Goal: find the biaxial strain in the (100) plane that brings the volume per atom of ZnCdO2 (P-4m2) to 13.897 Å³, give or take 0.010 Å³. Method: PBEsol, code: SIESTA 5.4.2. The setup allows runs at -1, -0.5, 0, +0.5 and +1 % and at nothing in between.

We start at 0 % and get 13.832 Å³. The current result is too low. It helps to recall that stretching a crystal usually gives it more volume. Following that, we moved to +0.5 %, with a result of 13.899 Å³. This is within the tolerance, and the search is complete after two runs. Interpolation between our runs puts the exact value of 13.897 Å³ at roughly +0.485 %.